Screening point defects in crystals that contain scandium by change in volume per atom

Calculations with HSE06 in the unnamed code are used to find which of 9 point defects in crystals that contain scandium has a change in volume per atom of 1.451 %, within 0.200 %. They are made for one candidate at a time.

Previous calculations provide the distance to the site's neighbours for all candidates. They are shown in the table that follows.

```
candidate  crystal structure                      defect  mean distance to neighbours (Å)
ScVO4               I4_1/amd   S-doped, cell of 36 atoms                             2.04
ScInCu              P6_3/mmc  Hf-doped, cell of 36 atoms                             3.06
Sc2Ge2O7                C2/m  In-doped, cell of 33 atoms                             2.01
Sc3InN2             P6_3/mmc   C-doped, cell of 36 atoms                             2.25
BaScCuSe3               Cmcm  Br-doped, cell of 36 atoms                             2.82
Sc2O3                   C2/m  La-doped, cell of 30 atoms                             2.38
Y4ScAs5                 I4/m  Ti-doped, cell of 40 atoms                             2.72
Sc4Ge3                 I-43d                    8.33% Sn                             2.95
Sc2AlSi2              P4/mbm  Ge-doped, cell of 30 atoms                             2.65
```

Within point defects in crystals that contain scandium, earlier results show a larger distance to the site's neighbours mostly paired with a smaller change in volume per atom, and this is what guides the choice here. Starting with La-doped Sc2O3, we find a change in volume per atom of 4.429 %. Too high. Following the rule of thumb, we choose Sc4Ge3 with 8.33% Sn, whose distance to the site's neighbours of 2.95 Å is larger, and find 1.555 %. This crystal is therefore the one we were looking for.